**Ba3ZrTi2O9 (Amm2): matching a target band gap by varying the biaxial strain in the (001) plane**

We searched for the biaxial strain in the (001) plane that gave Ba3ZrTi2O9 (Amm2) a band gap of 2.56 eV, within 0.01 eV. The calculations used r2SCAN+D3(BJ)-ATM in the unnamed code. Runs were possible only at -1, 0, +1 and +2 %.

We started at +2 %. The result was 2.46 eV. The first run had used the setting at one end of the range. Its result was too low. Only settings on one side were left. The next was +1 %. It gave 2.50 eV.

That moved toward the target, but too little. We went further, to 0 %. It gave 2.53 eV. We drew a straight line through the last two results. It hit the target near -1.0 %. We ran the closest setting, -1 %, and got 2.56 eV. That fell within the tolerance. No further run was needed.